### Which of the crystals that contain bismuth reaches the wanted density

This section follows a search through 10 crystals that contain bismuth for a density of 12.849 g/cm³, with a tolerance of 0.200 g/cm³, where each candidate was calculated in turn with PBEsol in GPAW 26.7.0. Known values of the mean atomic mass for all candidates are collected in the following table.

```
candidate   structure  mean atomic mass (u)
RbK2BiBr6       Fm-3m                  85.2
BaSrFeBiO6      F-43m                  58.6
InBi             R-3m                 161.9
In2BiP           P3m1                 117.4
AlBiAsP          Pmm2                  85.5
Sr4BiSb          I4mm                 113.5
CuBiSe2           R3m                 107.6
CuAu3Bi4         P2/m                 186.3
CuBiPI            R3m                 107.6
InBi        NiAs type                 161.9
```

Among crystals that contain bismuth, a higher mean atomic mass has mostly gone along with a higher density in earlier results, which served as a guide in this search. Sr4BiSb is taken first, and its density comes to 5.081 g/cm³. As the result falls short of the target, InBi (R-3m), with a higher mean atomic mass of 161.9 u, is calculated next and gives 9.517 g/cm³. Being too low, the result leads to CuAu3Bi4, a candidate with a higher mean atomic mass of 186.3 u. Its calculation gives 12.837 g/cm³. That matches 12.849 g/cm³ within the tolerance, so this crystal is the one being looked for.